## Crystals of space group Pm: selection by volume per atom

Target: a volume per atom of 12.091 Å³, within 0.700 Å³, among 11 crystals of space group Pm. Each candidate is calculated separately with PBEsol in VASP.

The mean atomic mass of each candidate is already known:

```
candidate    mean atomic mass (u)
PdIr3SiGe3                    116
YAl6GaN8                       27
GaInAsN                        68
TiTaNbVO8                      42
CoPtRu2Si4                     71
Al3Ga2B3N8                     23
NbNi2PtSi4                     65
Mg2ZnNiO4                      30
Pb8TeSe3S4                    134
ZnBe2CdO4                      32
Mg2Hg2TeSe3                   102
```

Trend for crystals of space group Pm from earlier results: higher mean atomic mass, mostly larger volume per atom. The search follows this trend.

Run 1: GaInAsN, volume per atom 18.817 Å³. Too high. Moving to a lower mean atomic mass, Mg2ZnNiO4 (30 u) is calculated next and gives 11.628 Å³. This meets the target within the tolerance, and the search among the crystals ends here.